Screening crystals of space group P-3m1 that contain oxygen for a set Young's modulus

Which of 9 crystals of space group P-3m1 that contain oxygen has a Young's modulus of 256.54 GPa, within 5.00 GPa? We calculate the Young's modulus with PBEsol in VASP, one candidate at a time.

The table below gives the formation energy for each candidate, taken from earlier calculations.

```
candidate    formation energy (eV/atom)
CsAu3O2                         -0.3912
Gd2O3                           -3.5578
Rb2BaMgP2O8                     -2.6197
ScInCu2O4                       -1.8096
La2O3                           -3.5210
Ba3ZrSn2O9                      -2.6942
GaIn2Cu3O6                      -1.2182
LuScAl2O6                       -3.4091
Mg3ZnSi2O8                      -2.6377
```

Earlier results show that, for crystals of space group P-3m1 that contain oxygen, the Young's modulus is mostly lower where the formation energy is higher. This is the rule we use to pick candidates. The first candidate is GaIn2Cu3O6, and its Young's modulus comes out at 110.16 GPa. The result is below the target. We therefore move to a lower formation energy and try LuScAl2O6 (-3.4091 eV/atom), which gives 254.46 GPa. With that, this crystal meets the target of 256.54 GPa, and no further candidates need checking.